### Determination of the biaxial strain in the (010) plane at which TiWSi2 (Pmn2_1) attains a prescribed mean nearest-neighbour distance

The following question is considered: at which biaxial strain in the (010) plane is a mean nearest-neighbour distance of 2.4452 Å obtained for TiWSi2 (Pmn2_1), within 0.0050 Å? It is answered by calculations with LDA in SIESTA. The settings open to calculation are restricted to -3.6, -2.4, -1.2 and 0 %.

The search is begun at -2.4 %, where 2.4350 Å is obtained. Because the current result is too low and stretching a crystal usually moves its atoms apart, the search proceeds to -1.2 %. The value found there is 2.4608 Å. Neither -2.4 % nor -1.2 % gives a result within the tolerance, even though these two neighbouring settings bracket the target of 2.4452 Å. The closer of the two is -2.4 %, with 2.4350 Å. By linear interpolation, the target would be met at about -1.9 %.